Which of 12 crystals of space group P-3m1 has a mean nearest-neighbour distance of 2.172 Å, within 0.030 Å? To answer this, the mean nearest-neighbour distance is calculated candidate by candidate at the PBEsol level using the unnamed plane-wave code. The table below lists the previously known mean atomic mass of each candidate.

| candidate | mean atomic mass (u) |
|---|---|
| ZnCd2O3 | 56.37 |
| Ga3Ag2 | 84.98 |
| AlGaCu2O4 | 35.97 |
| LuScAl2O6 | 36.99 |
| Sr3P2 | 64.96 |
| Zn3SeS2 | 56.54 |
| Zn2CdSb2 | 97.34 |
| Rh3Si2 | 72.98 |
| ZrTi2C3 | 37.17 |
| LaGa2N3 | 53.40 |
| Sc2AlN3 | 26.49 |
| CuIr | 127.88 |

For crystals of space group P-3m1, earlier data suggest that the mean nearest-neighbour distance is mostly larger where the mean atomic mass is higher, which is used to direct the search.

The first candidate, Zn3SeS2, gives a mean nearest-neighbour distance of 2.533 Å.

With the value too high, a lower mean atomic mass is sought, and Sc2AlN3 (26.49 u) is selected. It returns 2.153 Å.

This crystal therefore meets the criterion of 2.172 Å, and the search concludes after two runs.